We look for a crystal with a density of states near the Fermi level of 0.356 states/eV per atom, within 0.020 states/eV per atom, among 13 crystals that contain hafnium. Each candidate is calculated separately with LDA (VWN), using FLEUR MaX-R8.1. The geometries of the crystals come from an earlier relaxation with PBEsol. The table below gives the known mean atomic mass of every candidate.

| candidate | mean atomic mass (u) |
|---|---|
| HfTaCN (R3m) | 96 |
| YHfN2 (P4/mmm) | 74 |
| LuZrHf2 (Pmm2) | 156 |
| Hf4WC5 (R-3m) | 96 |
| HfTa3CN3 (Pm-3m) | 97 |
| HfTaNi6 (P-6m2) | 89 |
| Hf4C3N (Cmmm) | 96 |
| Hf4TiN5 (C2/m) | 83 |
| Hf2CO (R-3m) | 96 |
| Zr2Hf2C3N (R3m) | 74 |
| HfN (rock salt) | 96 |
| Hf2NiCu (Amm2) | 120 |
| HfTiC2 (P4/mmm) | 63 |

Previous work on crystals that contain hafnium indicates that a higher mean atomic mass usually accompanies a higher density of states near the Fermi level. This relation helps decide which candidate to try next. For Zr2Hf2C3N, the first candidate, the result is 0.163 states/eV per atom. To raise the value toward the target, we move to a higher mean atomic mass with HfTaNi6, whose mean atomic mass is 89 u. Its result is 0.466 states/eV per atom. A straight line through the last two results puts the target at a mean atomic mass of about 84 u. Of the crystals left, Hf4TiN5 comes nearest (83 u), and it gives 0.352 states/eV per atom. This is the crystal the search was looking for, so no further candidates need to be checked.